The aim here is to find, among 12 crystals that contain aluminium, one with a formation energy of -0.597 eV/atom to within 0.050 eV/atom. Each candidate gets its own PBEsol calculation in the unnamed code, one after the other. For each candidate, the volume per atom is known from calculations done before. The values are:

```
candidate       structure  volume per atom (Å³)
NbAl2Ru3            P-3m1                 13.98
Nb2AlC                R3m                 14.33
BaScAlB2O7             R3                 16.00
KAlGe              P4/nmm                 25.03
Y3Al2N5              Immm                 12.27
Al2In2Sb3As          Cmm2                 30.03
Al2Ga4Sb3N3            Pm                 18.74
AlGaSbN              P3m1                 17.93
V2Zn5Al              C222                 14.16
Ti3Al3Co2IrRu3       Imm2                 13.13
TiAlNiAg             P4mm                 14.28
Al3GaInP5             R3m                 21.33
```

Among crystals that contain aluminium, a larger volume per atom has mostly gone with a higher formation energy in earlier results, so that is our guide here.

1. The first candidate is Ti3Al3Co2IrRu3, and it gives -0.805 eV/atom.
2. Too low. Going to a larger volume per atom, we tried Nb2AlC (14.33 Å³) and got -0.582 eV/atom.

So this is the crystal we were looking for, and the search ends after two runs.